Selecting from crystals of space group C2/m that contain nitrogen by minimum direct gap

Which of 9 crystals of space group C2/m that contain nitrogen has a minimum direct gap of 2.9 eV, within 0.1 eV? The minimum direct gap is calculated with TASK in VASP, one candidate at a time. Relaxation of the structures was done earlier, using r2SCAN.

The table below gives the mean atomic mass of each candidate, known in advance.

```
candidate	mean atomic mass (u)
TaCd2N3	75
ScGaN2	36
Y2Sc2InN5	45
Ca2TaN3	51
ScInN2	47
TaZn2N3	59
Mg2TaN3	45
Sc2Ga2InN5	41
Sc2Al2InN5	33
```

For crystals of space group C2/m that contain nitrogen, earlier results show that the minimum direct gap is mostly smaller where the mean atomic mass is higher. This helps in choosing which candidate to try. The first calculation, for Y2Sc2InN5, gives 2.1 eV. The result is below the target. A crystal with a lower mean atomic mass is next, Sc2Al2InN5 at 33 u, and it gives 2.9 eV. Sc2Al2InN5 gives 2.9 eV, which meets the target. The search needed two runs.